Target minimum direct gap among crystals that contain arsenic

Goal: a minimum direct gap of 2.66 eV, within 0.20 eV, among 13 crystals that contain arsenic. One candidate per run, calculated with HSE06@PBE in GPAW. The structures were relaxed beforehand with PBEsol. Known mean atomic mass for all candidates:

| candidate | structure | mean atomic mass (u) |
|---|---|---|
| Al3GaAs2P2 | Pm | 45.31 |
| Ga5As3P2 | Imm2 | 63.53 |
| Al3InAs3N | Cm | 54.32 |
| Al4AsP3 | P3m1 | 34.47 |
| Al2AsPO8 | I-4 | 23.99 |
| AlGa5As3P3 | Pmm2 | 57.77 |
| AlGa6SbAs6 | Cm | 72.62 |
| Al2GaSbAs2 | Imm2 | 65.88 |
| Ca3AsPO8 | R3m | 27.24 |
| Ga6Sb2As3P | P1 | 76.47 |
| AlGa2As2P | C2 | 57.87 |
| GaIn2AsP2 | I-4m2 | 72.71 |
| Al4Sb2AsP | I-42m | 57.17 |

For crystals that contain arsenic, the minimum direct gap is mostly smaller where the mean atomic mass is higher, according to earlier results. The next candidate is chosen on this basis. First, Al2AsPO8 is calculated. Its minimum direct gap is 6.67 eV. Since the value is too high, the next candidate is AlGa5As3P3, whose mean atomic mass is higher (57.77 u). Result: 2.08 eV. Linear estimate: mean atomic mass of about 53.50 u. Nearest remaining candidate: Al3InAs3N (54.32 u), giving 1.17 eV. The step to Al3InAs3N led away from the target, which shows that mean atomic mass is only a rough guide. The search proceeds. Since the value is too low, the next candidate is Al3GaAs2P2, whose mean atomic mass is lower (45.31 u). Result: 2.05 eV. The last two results give a linear estimate of about 39.06 u for the mean atomic mass, so Al4AsP3, at 34.47 u, is next. It gives 2.80 eV. The search stops here, since this crystal matches 2.66 eV.